# Mean nearest-neighbour distance of crystals that contain gallium: screening for a target value

Target: mean nearest-neighbour distance of 1.6136 Å, within 0.0300 Å, among 16 crystals that contain gallium. Method PBE+D3(BJ), program VASP 6.6.1, one candidate per run.

Candidates and their mean atomic masses, known in advance:

| candidate | structure | mean atomic mass (u) |
|---|---|---|
| Ga2TeSe | R3m | 87 |
| GaAgBr4 | C2/m | 83 |
| Ga4PbTe7 | P-3m1 | 115 |
| Ga4Se3S | Pm | 68 |
| GaInTe2 | P-3m1 | 110 |
| GaTeCl | Pnnm | 78 |
| Ga7InSe4S4 | Cm | 65 |
| Ga2CO | R3m | 42 |
| GaB5Sb2N4 | Amm2 | 35 |
| Al2Ga2In4Se5S3 | Pm | 71 |
| Ga2Ag2TeSe3 | P3m1 | 90 |
| Ga2TeSe2 | R-3m | 85 |
| Ga2PN | Amm2 | 46 |
| Ga2In2TeSeS2 | P3m1 | 80 |
| GaAuTe2 | P-6m2 | 130 |
| Ga2Te2Se | C2/m | 95 |

For crystals that contain gallium, a higher mean atomic mass has mostly been found together with a larger mean nearest-neighbour distance in earlier results. The next candidate was selected on this basis.

For Ga4PbTe7, taken first, the mean nearest-neighbour distance is found to be 2.8575 Å.

The value exceeds the target. A lower mean atomic mass is chosen, that of GaB5Sb2N4 (35 u), giving 1.6155 Å.

This result meets the target of 1.6136 Å, so the crystal sought has been found, after two runs.